Our question: which of 11 tin-doped crystals has a substitution energy of 4.8 eV, within 0.1 eV? We calculate the substitution energy for one candidate at a time, with PET-OMat-S+D3(BJ) in UPET 0.3.1. Earlier calculations give the change in volume per atom of each candidate. They are listed below.

```
candidate,crystal structure,defect,change in volume (%)
Co4Si3Ge,R3,"Sn-doped, cell of 32 atoms",2.02
Sb2TeSeS,R3m,"Sn-doped, cell of 35 atoms",-0.75
WTeSe,P6_3mc,"Sn-doped, −1.5% biaxial strain in the (0001) plane, cell of 24 atoms",1.92
AlCdAsSe,R3m,"Sn-doped, cell of 28 atoms",2.38
AlGaO3,R3c,"Sn-doped, cell of 40 atoms",1.54
Al2Ga4Sb5As,P3m1,"Sn-doped, cell of 48 atoms",0.07
B2SbAs,R3m,"Sn-doped, cell of 28 atoms",0.09
Sb2Te3,R-3m,"Sn-doped, −1% biaxial strain in the (0001) plane, cell of 35 atoms",-0.02
Al3SbAs2,P3m1,"Sn-doped, cell of 24 atoms",2.29
AlGa3O6,R3,"Sn-doped, cell of 40 atoms",2.58
ScAlSe3,P3m1,"Sn-doped, cell of 35 atoms",1.92
```

For tin-doped crystals, past results show a trend. When the change in volume per atom is larger, the substitution energy is mostly higher as well. We let this guide the search.

First up: Sn-doped Al3SbAs2. We get a substitution energy of 1.8 eV. With the result below the target, the search moved to Sn-doped AlGa3O6, whose change in volume per atom is larger at 2.58 %, and obtained 4.9 eV. We have found the crystal we were looking for. The search is over.